Which of the crystals that contain indium meets a target estimated Vickers hardness

Calculations with LDA in SIESTA 5.4.2 search 15 crystals that contain indium for an estimated Vickers hardness of 4.84 GPa, within 0.30 GPa, one candidate at a time. Earlier calculations give the formation energy of each candidate, as the table below lists.

\begin{tabular}{lr}
\hline
candidate & formation energy (eV/atom) \\
\hline
InAlSb2 (P3m1) & -0.11 \\
GaInAsN (P3m1) & -0.27 \\
GaInAs2 (P3m1) & -0.24 \\
In3As2P (I-4m2) & -0.22 \\
GaInN2 (P-4m2) & -0.61 \\
InAlSb2 (R3m) & -0.12 \\
In4SbP3 (P-43m) & -0.13 \\
Ga2InAs2P (P3m1) & -0.26 \\
AlInAs2 (P-4m2) & -0.36 \\
InAs (wurtzite) & -0.22 \\
In4Sb3P (P-43m) & -0.09 \\
GaInN2 (P3m1) & -0.56 \\
Ga2InSb3 (P3m1) & -0.09 \\
GaInSb2 (P3m1) & -0.08 \\
InBP2 (P-4m2) & 0.02 \\
\hline
\end{tabular}

Earlier results indicate that, within crystals that contain indium, the estimated Vickers hardness is mostly lower where the formation energy is higher. This trend guides the selection.

A calculation for GaInN2 (P-4m2), the first candidate, yields 10.72 GPa. Too high, so we pick a crystal with a higher formation energy. The choice is In3As2P, at −0.22 eV/atom, which gives 4.48 GPa. The linear estimate from the two latest results points to a formation energy near −0.24 eV/atom. The closest remaining candidate is GaInAs2, at −0.24 eV/atom, which yields 4.98 GPa. The search therefore ends with this crystal, after three runs.